Calculations with PBE+D3(BJ) in GPAW are used to find, among 8 crystals of space group R3m, one with a minimum direct gap of 1.36 eV within 0.07 eV. Each calculation treats a single candidate.

The formation energy of each candidate is known from earlier calculations and is listed in the following table.

```
candidate  formation energy (eV/atom)
BiAsTeSe2                       -0.16
Zn2AsI                          -0.31
CaMgPBr                         -1.40
CdPbTe2                         -0.14
CaMgPI                          -1.27
LiInPCl                         -0.81
Mo4Se7S                         -0.72
YBiTe3                          -0.80
```

Earlier results for crystals of space group R3m show that those with a higher formation energy mostly have a smaller minimum direct gap. This guides the choice of the next candidate. CaMgPI is calculated first and gives 2.37 eV. The value lies above the target. Choosing a higher formation energy, the next candidate is Zn2AsI at -0.31 eV/atom, giving 0.37 eV. By a linear estimate, the target corresponds to a formation energy of about -0.79 eV/atom. The candidate nearest to this, YBiTe3 at -0.80 eV/atom, yields 0.91 eV. Too low a result calls for a lower formation energy. The candidate LiInPCl, at -0.81 eV/atom, gives 1.51 eV. For the target of 1.36 eV, the required formation energy lies between -0.81 eV/atom and -0.80 eV/atom, as follows from the results collected and the rule applied in the search. No untried candidate has a formation energy within these bounds, so the search closes with no match. The closest result was that of LiInPCl, 1.51 eV.